**Adjustment of shear strain between [010] and [100] to meet a mean nearest-neighbour distance specification for CsPbIBrCl (Pmmm)**

This memo reports a search for the shear strain between [010] and [100] at which CsPbIBrCl (Pmmm) has a mean nearest-neighbour distance of 3.148 Å, to within 0.001 Å. All runs use PBEsol in Quantum ESPRESSO 7.5. Runs are available only at 0, +1.5, +3 and +4.5 %.

A first calculation at 0 % returns 3.155 Å. Too high at the extreme setting means every candidate left lies on one side of it. The next run uses +3 % and returns 3.142 Å.

From the last two points, a linear estimate places the target at about +1.6 %. The run at +1.5 %, the closest setting, returns 3.148 Å. That is within tolerance of the target, so the search stops here.